For SiGeO4 (Cc), the biaxial strain in the (001) plane is sought at which the minimum direct gap amounts to 4.124 eV, with a tolerance of 0.005 eV. Calculations with PBE in GPAW 26.7.0 serve to find it. The settings open to calculation are restricted to -1.6, -0.8, 0, +0.8 and +1.6 %.

At 0 %, the first run yields 4.166 eV. This exceeds the target, but one run alone does not reveal how the value responds to the setting. A second run at +1.6 % gives 4.115 eV. With the target enclosed by the runs at 0 % and +1.6 %, the intermediate setting +0.8 % is chosen next. It gives 4.139 eV. No setting meets the tolerance. The settings +0.8 % and +1.6 % are neighbours, and their results enclose the target of 4.124 eV without either coming close enough. Of the two, +1.6 % comes closest, giving 4.115 eV. Interpolating linearly between them, the target would be reached at about +1.30 %.

The runs described above are listed in the table below in the order in which they were carried out.

```
strain (%)	minimum direct gap (eV)
0	4.166
1.6	4.115
0.8	4.139
```